Which of 11 crystals that contain nickel has a density of 5.8 g/cm³, within 0.2 g/cm³? The density is calculated for one candidate at a time with PBE in VASP. The table below gives the mean atomic mass of every candidate, which is known in advance.

```json
[
  {"candidate": "ZrNiGe2", "structure": "Immm", "mean atomic mass (u)": 73.79},
  {"candidate": "KNiF3", "structure": "P4/mmm", "mean atomic mass (u)": 30.96},
  {"candidate": "NiSi", "structure": "Pnma", "mean atomic mass (u)": 43.39},
  {"candidate": "MnFe2CoNi2Pt2", "structure": "C2/m", "mean atomic mass (u)": 91.64},
  {"candidate": "NiRu", "structure": "P2/m", "mean atomic mass (u)": 79.88},
  {"candidate": "ScInNi2", "structure": "Heusler", "mean atomic mass (u)": 69.29},
  {"candidate": "La2AlNiO6", "structure": "R-3", "mean atomic mass (u)": 45.95},
  {"candidate": "NiPd", "structure": "WC type", "mean atomic mass (u)": 82.56},
  {"candidate": "FeNi2Rh", "structure": "Pmm2", "mean atomic mass (u)": 69.04},
  {"candidate": "Mn2CoNiSb2", "structure": "R3m", "mean atomic mass (u)": 78.50},
  {"candidate": "HfCo2NiSi4", "structure": "Pm", "mean atomic mass (u)": 58.42}
]
```

For crystals that contain nickel, earlier results suggest that the density is mostly higher where the mean atomic mass is higher. The choice of candidates follows this trend. Starting with ScInNi2, the density comes out at 7.4 g/cm³. To bring the value down, a crystal with a lower mean atomic mass is chosen: HfCo2NiSi4, at 58.42 u. It gives 7.2 g/cm³. That is too high, so a crystal with a lower mean atomic mass comes next: La2AlNiO6, whose mean atomic mass is 45.95 u. It gives 6.7 g/cm³. Too high, so NiSi is tried next, with a lower mean atomic mass of 43.39 u. Its result is 5.9 g/cm³. That matches the target of 5.8 g/cm³, and the search stops with this crystal.